At what shear strain between [110] and [001] does Ba2Sb (I4/mmm) have a mean nearest-neighbour distance of 3.5700 Å, within 0.0005 Å? PBE runs in GPAW 26.7.0 are used to find out. The available settings are 0, +1.8, +3.6 and +5.4 %, and nothing in between can be run.

The first run, at 0 %, gives 3.5789 Å. Already at an end of the range, the first run gave a value that is too high. That leaves settings on one side only. Next is +3.6 %, which gives 3.5729 Å. A straight line through the last two runs reaches the target near +5.3 %. The nearest available setting is +5.4 %, which gives 3.5698 Å. Here the search ends, since the result is within the tolerance.